**Target lattice parameter a for Ba3Ti2PbO9 (Amm2) through adjustment of the pressure**

The target is a lattice parameter a of 4.0743 Å for Ba3Ti2PbO9 (Amm2), with a tolerance of 0.0060 Å. We vary the pressure and calculate each setting with PBE in VASP. Only the settings 0, 4, 8 and 16 GPa can be computed, and the search is restricted to these values.

At 0 GPa, the first calculation gives 4.1364 Å.

The result so far is too high, and pressure usually shortens the lattice parameters. On that basis the search continues with 8 GPa, which returns 4.0766 Å. That is close enough to the target of 4.0743 Å, and the search stops after two runs.